The task: find which of 8 crystals of space group R3m that contain bromine reaches a minimum direct gap of 2.173 eV, within 0.040 eV, calculating one candidate at a time with rev-vdW-DF2 in VASP. The mean nearest-neighbour distance of the candidates, taken from earlier calculations, is listed below.

| candidate | mean nearest-neighbour distance (Å) |
|---|---|
| SnPbI2Br2 | 3.10 |
| GeSnI2Br2 | 2.99 |
| YbGePBr | 2.70 |
| PbIBr | 3.13 |
| SrSnI2Br2 | 3.11 |
| Ga2BiBr | 2.67 |
| Ga2AsBr | 2.56 |
| Ga2PBr | 2.52 |

For crystals of space group R3m that contain bromine, earlier results link a larger mean nearest-neighbour distance to a larger minimum direct gap in most cases, which guides the choice of candidate.

First comes YbGePBr, which gives 1.140 eV. The value is too low, so PbIBr is tried next for its larger mean nearest-neighbour distance of 3.13 Å. It gives 2.317 eV. Through the last two results, a straight line meets the target near a mean nearest-neighbour distance of 3.08 Å. SnPbI2Br2, with 3.10 Å, is closest of those left and gives 2.037 eV. That is too low, so a crystal with a larger mean nearest-neighbour distance comes next: SrSnI2Br2, with 3.11 Å. It gives 2.170 eV. SrSnI2Br2 gives 2.170 eV, which meets the target.